This section determines the biaxial strain in the (0001) plane at which the in-plane stress of TaWTe2Se2 (P3m1) reaches -0.9 GPa, within 0.2 GPa. The question is answered by calculations with PBE+D3(BJ) in GPAW. The set of permitted settings comprises -1.5, -0.75, +0.75 and +1.5 % and nothing beyond these.

An initial calculation at +0.75 % yields 0.9 GPa.
It is known that more stretching needs more tensile stress. As the value at this stage is too high, the search proceeds to -0.75 %, which gives -0.9 GPa.
The target is thereby reached within the tolerance, and the search closes after two runs.